The question addressed here is at which biaxial strain in the (0001) plane the density of CdHgS2 (P3m1) comes to 6.15 g/cm³, allowing a deviation of 0.01 g/cm³. Calculations with PBEsol, run in VASP 6.6.1, are used to answer it. The settings available for runs are -0.75, 0, +0.75 and +1.5 %, and each run uses exactly one of them.

The initial run is made at 0 % and gives 6.22 g/cm³. The result up to here was too high. Given that stretching a crystal usually lowers its density, the appropriate next setting was +0.75 %, and it gave 6.17 g/cm³. Moving in the same direction as before, since the previous step fell short, the next run at +1.5 % yields 6.12 g/cm³. Between the neighbouring settings +0.75 % and +1.5 % the result passes the target of 6.15 g/cm³, but neither of them lands within the tolerance, and no setting satisfies the search. The nearest result belongs to +0.75 %, with 6.17 g/cm³. Interpolating linearly between the two gives an estimate of about +1.05 %.